Calculations with PBEsol in GPAW are used to determine the thickness of a film with (10-10) faces at which the ionisation energy of CsTlI2 (P-3m1) comes to 5.570 eV, within a tolerance of 0.001 eV. It should be kept in mind that the geometries come from a prior relaxation with PBE. The settings available for the runs are limited to 4.5, 9, 13.5 and 18 Å.

The search opens with a run at 18 Å, and the result is 5.572 eV. An extreme setting was used for the first run, and the value it produced is too high. This leaves settings on one side only, and the natural next step is 9 Å. That run gives 5.563 eV. Because the target falls between the values found at 9 Å and 18 Å, we next try 13.5 Å, which gives 5.569 eV. With this result inside the tolerance, the search stops, having taken three runs in total.